## Screening crystals of four elements for a target minimum direct gap

Which of the 15 crystals of four elements has a minimum direct gap of 0.779 eV, to within 0.100 eV? The minimum direct gap is calculated for one candidate at a time with PBEsol in GPAW. The formation energy of each candidate is known from earlier calculations and is listed below.

| candidate | formation energy (eV/atom) |
|---|---|
| ScInAu2S4 (P222_1) | −0.6441 |
| Cs2LiAgCl4 (P4mm) | −1.6108 |
| ZnSnAsP (I2_12_12_1) | −0.1671 |
| Mg5HgTe5S (Cm) | −0.7852 |
| ScTaSn2O6 (Fm-3m) | −2.2922 |
| ScZnInC2 (P-4m2) | 0.5142 |
| Zr2HfTiO8 (P-42m) | −3.4242 |
| KInBrCl (P4mm) | −1.2949 |
| Al2In4As3P3 (Pmm2) | −0.2926 |
| Zr2NiPtSn2 (R3m) | −0.8988 |
| ZrSnPb2O6 (I4/m) | −2.0185 |
| AlInAu2S4 (P222_1) | −0.4467 |
| CsGeI2Br (Pmmm) | −1.0682 |
| MgCd5Se3S3 (Pm) | −0.7104 |
| NaInSi2O6 (C2/c) | −2.4094 |

Among crystals of four elements, a higher formation energy has mostly gone with a smaller minimum direct gap in earlier results. The search uses this to decide which candidate to try.

For the first candidate, ScTaSn2O6, the result is 1.770 eV. Since the value is too high, KInBrCl is tried next because of its higher formation energy of −1.2949 eV/atom. Its result is 2.712 eV. This goes against expectation: KInBrCl brings the value further from the target, so factors other than the formation energy play a part. The search proceeds. As the value exceeds the target, a crystal with a higher formation energy is chosen next. This is ScZnInC2, at 0.5142 eV/atom, and the result is 0.427 eV. A straight line through the last two results puts the target at a formation energy of about 0.2355 eV/atom. Of the remaining candidates, ZnSnAsP comes closest (−0.1671 eV/atom), and it gives 0.322 eV. The result for ZnSnAsP moved away from the target, contrary to the rule of thumb, so the formation energy does not determine the outcome on its own. The search continues. Since the value is too low, AlInAu2S4 is tried next because of its lower formation energy of −0.4467 eV/atom. Its result is 0.734 eV. This is the crystal the search was looking for, so it ends here.